Take TiSiC2 (P3m1). Which biaxial strain in the (0001) plane gives it a band gap of 1.118 eV, to within 0.009 eV? We'll find out by running r2SCAN in GPAW. The choices are -2, -1, 0, +1 and +2 %. Those are the only settings we can run.

The first run is at 0 %, and it gives 1.245 eV. We're above the target. Which way to move? One run can't say. So we try -2 %, and get 1.115 eV. That is within the tolerance. We stop here.